Which of 13 crystals of space group Cm has a maximum zone-centre phonon frequency without LO shift of 273.6 cm⁻¹, within 10.0 cm⁻¹? We calculate the maximum zone-centre phonon frequency without LO shift for one candidate at a time, with PBEsol in GPAW. Earlier calculations give the mean nearest-neighbour distance of each candidate. The table below lists them.

```
candidate,mean nearest-neighbour distance (Å)
Cd5HgTe3Se3,2.6746
Al2InSbP2,2.4408
AlCuAg2,2.6060
SiGe3Sn2,2.4949
Ge3Te2S,2.6660
Ga3In2SbAs4,2.5112
AlGa4As5,2.4617
Si5Ge3,2.3712
In4AsP3,2.5515
Al2In3SbAs4,2.5481
Zn2CdHgS4,2.3730
HfMoAs4,2.5960
GeSnTeSe,2.8284
```

Among crystals of space group Cm, a larger mean nearest-neighbour distance mostly goes with a lower maximum zone-centre phonon frequency without LO shift. Earlier results show this. It guides our choice. The search begins with Zn2CdHgS4, which gives 326.9 cm⁻¹. Too high. We need a larger mean nearest-neighbour distance, so we take AlGa4As5 (2.4617 Å). It gives 358.6 cm⁻¹. Against the rule of thumb, AlGa4As5 takes us away from the target. The mean nearest-neighbour distance is not the only factor. The search continues. Since the result is above the target, a crystal with a larger mean nearest-neighbour distance comes next. HfMoAs4, at 2.5960 Å, gives 288.6 cm⁻¹. A linear estimate through the two most recent results gives a mean nearest-neighbour distance of about 2.6248 Å. Of the candidates still available, AlCuAg2 lies nearest at 2.6060 Å, and its result is 275.3 cm⁻¹. This crystal meets the target of 273.6 cm⁻¹. The search ends after four runs.